Which of the crystals of space group P4/mmm has the wanted density

Question: which of these 11 crystals of space group P4/mmm reaches a density of 17.510 g/cm³, within 0.500 g/cm³? I answer it by calculating candidates one by one with PBE in VASP. I use the known mean atomic mass of the candidates, given in the following table.

| candidate | mean atomic mass (u) |
|---|---|
| Cs2CdPbBr6 | 106 |
| Ba2TaAlO6 | 58 |
| W3Mo | 162 |
| Hg2Sn2Te3Se | 138 |
| MnFe3Co2 | 57 |
| Ca2ZrHfO6 | 45 |
| MnHg3 | 164 |
| TiVPb2O6 | 61 |
| ZnPt6Sn | 169 |
| Ba3HfSn2O9 | 65 |
| BaHf3O6 | 77 |

Earlier results for crystals of space group P4/mmm show that those with a higher mean atomic mass mostly have a higher density. I use this to choose the next candidate.

For MnHg3, my first candidate, I obtain 12.736 g/cm³. Since that falls short, I pick ZnPt6Sn, with the higher mean atomic mass of 169 u. Its result is 17.644 g/cm³. This crystal is the answer, and I need no further candidates.